### Finding the biaxial strain in the (001) plane that gives AlIn2BN4 (I-4) the wanted minimum direct gap

We want to find the biaxial strain in the (001) plane that brings the minimum direct gap of AlIn2BN4 (I-4) to 2.483 eV, within 0.020 eV. The minimum direct gap is calculated with HSE06, using the unnamed code. The structures used here come from an earlier relaxation with PBEsol. Runs are possible at -2, -1, 0, +1 and +2 % and at no other setting.

At 0 %, the first calculation gives 2.646 eV.

That is above the target, but one point does not tell which way to go. A run at +2 % gives 2.420 eV.

From the last two runs, a linear estimate places the target near +1.4 %. The run at +1 %, the nearest available setting, gives 2.531 eV.

The target of 2.483 eV falls between the results of neighbouring settings +1 % and +2 %. Neither of these is within the tolerance, and there is no setting in between, so the search stops here. The closer of the two is +1 %, with 2.531 eV. On a straight line between the two results, 2.483 eV would be reached at about +1.4 %.